## Search over biaxial strain in the (11-20) plane for a wanted volume per atom of Nb3Ga2W3 (R32)

The question was at which biaxial strain in the (11-20) plane the volume per atom of Nb3Ga2W3 (R32) reaches 16.16 Å³, within 0.01 Å³. It was answered by calculations with PBEsol in GPAW. No runs can be made at settings other than 0, +0.5, +1 and +1.5 %.

The search was started at 0 %, where 15.92 Å³ was obtained.

So far the value is too low. The next setting, +1 %, was picked on the side indicated by the fact that stretching a crystal usually gives it more volume, and it gave 16.08 Å³.

From a straight line through the last two runs, the target is expected at about +1.50 %. The closest available setting is +1.5 %, and it gave 16.17 Å³.

This lies within the tolerance, and the search was stopped after three runs.